Finding a match in ionisation energy among films that contain tellurium

The goal is to find, among 11 films that contain tellurium, a crystal whose ionisation energy is 5.14 eV to within 0.05 eV. The ionisation energy was computed with HISS in the unnamed code, candidate by candidate. For the geometries, I used structures that had already been relaxed with HSE06, a different method.

These are the band gap values from earlier calculations, one per candidate:

| candidate | crystal structure | film | band gap (eV) |
|---|---|---|---|
| Pb5Te3Se2(11-20) | R-3m | 8.9 Å | 1.6 |
| In2GeTe(110) | I-42d | 4.5 Å | 2.0 |
| Ga2GeTe(110) | I-42d | 12.6 Å | 1.3 |
| TeO2(100) | P2_12_12_1 | 8.6 Å | 4.3 |
| Sc2TeS2(010) | Immm | 5.1 Å | 3.1 |
| ZnTe(11-20) | P6_422 | 5.0 Å | 2.1 |
| Ag2GeTeS2(100) | Imm2 | 4.1 Å | 2.7 |
| Sn2Te5(100) | C2/m | 17.5 Å | 1.4 |
| Mg2CdHgTe4(11-20) | P3m1 | 4.6 Å | 3.3 |
| MgHgTe2(110) | I-42d | 13.7 Å | 2.3 |
| Ga2In2Te5S(010) | Cm | 4.2 Å | 2.3 |

Earlier results for films that contain tellurium show that a larger band gap mostly goes with a higher ionisation energy, so that's a useful guide for picking the next candidate. I started with MgHgTe2(110), which gives 6.09 eV. That's too high, so next is a crystal with a smaller band gap: Ga2GeTe(110), at 1.3 eV. It gives 5.15 eV. This crystal fits 5.14 eV, which means the search is over after two runs.